Calculations with AM05 in SIESTA determine the biaxial strain in its plane that brings the film height of TaSnSe4 (single layer) to 3.11 Å within 0.01 Å. Calculations can be run at -1, 0, +1 and +2 % and at no other settings.

At 0 % the value is 3.15 Å. Too high. One run does not show which way to go, so a second run at -1 %: 3.18 Å. A straight line through the last two results points to about +1.3 %. The nearest setting, +1 %, gives 3.11 Å. That matches 3.11 Å within tolerance, and the search stops here, after three runs.

The runs described above, in order:

| strain (%) | height (Å) |
|---|---|
| 0 | 3.15 |
| -1 | 3.18 |
| 1 | 3.11 |